Which of these 9 crystals of space group I-4 has a refractive index of 2.24, within 0.03? I calculated the refractive index one candidate at a time with r2SCAN+D3(BJ)-ATM in the unnamed plane-wave code. For each candidate, the band gap from earlier calculations is as follows.

| candidate | band gap (eV) |
|---|---|
| YV2InO8 | 2.50 |
| MgCdSi2P4 | 1.70 |
| Zn2SiGeP4 | 1.38 |
| Mg2SiGeP4 | 1.70 |
| YScV2O8 | 2.86 |
| Ag2AsPN4 | 1.70 |
| LuYV2O8 | 3.06 |
| MgCdSn2P4 | 1.38 |
| AlGaAg2S4 | 2.08 |

Guide for the choice: in earlier results for crystals of space group I-4, those with a larger band gap mostly have a lower refractive index. Candidate 1 is Mg2SiGeP4, with a refractive index of 2.84. The result is above the target, so the next candidate should have a larger band gap. YScV2O8 has 2.86 eV and comes out at 2.25. This result fits, so this crystal is the answer and the search ends.